### Finding the pressure that gives HfSnO4 (I4_1/a) a target lattice parameter c

We want to find the pressure at which HfSnO4 (I4_1/a) has a lattice parameter c of 10.2749 Å, to within 0.0100 Å, using PBEsol in GPAW 26.7.0. Because runs can only be done at 0, 4, 8 and 12 GPa, the question has to be settled at one of these settings.

At 0 GPa, the first calculation yields 10.5035 Å. Our current value is too high. Physics points the way here: pressure usually shortens the lattice parameters. Following that, we moved to 8 GPa and obtained 10.3402 Å. A straight line through the last two runs reaches the target at about 11.2 GPa. The nearest available setting is 12 GPa, and it gives 10.2685 Å. That is close enough to the target of 10.2749 Å, and no further runs are needed.